Worked exercise: finding the biaxial strain in its plane that gives Mo2Se3S (single layer) a chosen mean nearest-neighbour distance

The task is to find the biaxial strain in its plane that brings the mean nearest-neighbour distance of Mo2Se3S (single layer) to 2.4791 Å, within 0.0010 Å. Each run is a calculation with r2SCAN in GPAW. The allowed settings are -1.6, -0.8, 0, +0.8 and +1.6 %, and no others.

At 0 %, the calculation gives 2.4676 Å. We have a value that is too low. It is known that stretching a crystal usually moves its atoms apart. That points the search toward +1.6 %. With +1.6 % we obtain 2.4797 Å. This is within the tolerance. The search ends here.